The mean nearest-neighbour distance of CrCl3 (single layer) is to be brought to 2.612 Å, within 0.020 Å, by choosing the share of Cl replaced by I. The calculations use VASP 6.6.1 with PBE. Calculations can be done at 0, 16.7, 66.7, 83.3 and 100 % and at no other setting.

The first value, obtained at 0 %, is 2.357 Å.
A value that is too low at the outermost setting leaves a single direction open. The search therefore continues with 16.7 % and obtains 2.403 Å.
The last two runs, joined by a straight line, point to about 93 %. At 100 %, the nearest setting available, the result is 2.737 Å.
A straight line through the last two runs reaches the target at about 69 %. The nearest setting available is 66.7 %, which gives 2.556 Å.
A straight line through the two latest results crosses the target near 77 %. The closest available setting is 83.3 %, and it yields 2.604 Å.
The result lies close enough to 2.612 Å, so the search stops after five runs.

The following table gives each of these runs in order of execution.

| share replaced (%) | mean nearest-neighbour distance (Å) |
|---|---|
| 0 | 2.357 |
| 16.7 | 2.403 |
| 100 | 2.737 |
| 66.7 | 2.556 |
| 83.3 | 2.604 |